Calculations with MACE-MPA-0, performed in MACE, are used to determine the biaxial strain in the (0001) plane at which ZnS (P6_3mc) attains a volume per atom of 19.63 Å³, within 0.08 Å³. Results may be obtained at -4.5, -3, -1.5 and 0 %, but not at intermediate or other settings.

The search begins at -3 %, where the result is 19.38 Å³. At this stage the result was too low. It is known that stretching a crystal usually gives it more volume. Accordingly, the search moved to 0 %, where the calculated value was 20.22 Å³. Drawing a straight line through the two latest results gives about -2.1 % for the target. The run is made at -1.5 %, the nearest available setting, and yields 19.80 Å³. For -1.5 % the result was 19.80 Å³, the closest obtained to the target of 19.63 Å³. It nevertheless lies outside the tolerance, as does the result for the other neighbouring setting, and no setting between -3 % and -1.5 % is available. Linear interpolation between them gives about -2.1 %.